## Strain along [110] under uniaxial stress as a handle on the uniaxial stress of Al2CoIr (P4/mmm)

For Al2CoIr (P4/mmm), we want the strain along [110] under uniaxial stress that gives a uniaxial stress of -6.037 GPa within 0.600 GPa. Calculations with MACE-MPA-0 in MACE settle this. Only the settings -2, -1, +1 and +2 % are available for runs.

The first run, at +2 %, gives 5.845 GPa. The value so far is too high. Since more stretching needs more tensile stress, the next run uses -1 %, which gives -3.094 GPa.

From the last two runs, a linear estimate places the target at about -2.0 %. At -2 %, the nearest available setting, we obtain -6.250 GPa. The result lies within the tolerance, and the search is done after three runs.